We look for the pressure that brings the lattice parameter c of ZrNb2Ru2N5 (Imm2) to 15.14 Å, to within 0.02 Å, with MACE-MPA-0 calculations run in MACE. Only 0, 5, 10 and 15 GPa are available as settings for the runs.

The run at 0 GPa comes first and returns 15.28 Å. So far the result is too high, and pressure usually shortens the lattice parameters. The search therefore moves to 10 GPa and obtains 15.04 Å. A straight line through the last two runs reaches the target near 5.8 GPa. The nearest available setting is 5 GPa, which gives 15.14 Å. That meets the target 15.14 Å within the tolerance. Search complete after three runs.